**Si (diamond): mean nearest-neighbour distance as a function of biaxial strain in the (001) plane**

Calculations with AM05, performed in SIESTA 5.4.2, were used to establish at which biaxial strain in the (001) plane the mean nearest-neighbour distance of Si (diamond) came to 2.3599 Å within a tolerance of 0.0010 Å. Only the settings -2.4, -1.6, -0.8 and 0 % were accessible to the calculations.

The first run, at −0.8 %, gave 2.3526 Å.

The current value was too low, and because stretching a crystal usually moves its atoms apart, the search turned to the side this implied. At 0 % the result was 2.3604 Å. This met the target of 2.3599 Å within the tolerance, and no further runs were made.